The question here is at which share of Fe replaced by Co the maximum atomic spin moment of TiFe (CsCl type) reaches 0.66 μB, within 0.01 μB. We answer it with PBE calculations in FLEUR MaX-R8.1. Before any of this, the structures had already been relaxed with PBEsol. Keep in mind that runs are possible only at 25, 50, 75 and 100 %, and at no other setting.

A first run at 75 % gives 0.83 μB. The result is too high, and we need a second point to know which way to move. At 100 % we get 0.85 μB.

We moved away from the target there. So the next run is on the other side, at 50 %, and gives 0.77 μB. That step went the right way but not far enough, so we go on to 25 %. It gives 0.66 μB. Close enough, so no further runs are needed.